We looked for the biaxial strain in the (100) plane at which WMoPb2O8 (I-4) has a minimum direct gap of 3.05 eV, to within 0.01 eV, using optB88-vdW in SIESTA. All calculations started from structures that had been relaxed with PBE. Calculations could be set up at -1.5, 0, +1.5 and +3 % and at no other settings.

Starting at 0 %, we obtained 3.02 eV. The value fell short of the target. To find the direction, we added a run at -1.5 % and obtained 2.94 eV. Wrong direction. We switched to the other side with a run at +1.5 %, which gave 3.03 eV. Still short of the target, though moving the right way. We went on to +3 %, which gave 3.05 eV. This was close enough to 3.05 eV, which ended the search after four runs.